# Finding the biaxial strain in the (0001) plane that gives GeSb2Te2Se2 (R-3m) a chosen volume per atom

This section describes how I searched for the biaxial strain in the (0001) plane at which the volume per atom of GeSb2Te2Se2 (R-3m) equals 25.68 Å³ within 0.07 Å³, with calculations at the PBEsol level in VASP. Only -3, -1.5, 0, +1.5 and +3 % can be used as settings.

The first run, at 0 %, gives 26.32 Å³.
At this point the result was too high. It is known that stretching a crystal usually gives it more volume, so the next run used -1.5 % and gave 26.00 Å³.
Drawing a straight line through the two most recent results puts the target at roughly -3.0 %. The nearest setting I can use is -3 %. It gives 25.68 Å³.
The value is within the tolerance, so the search was complete after three runs.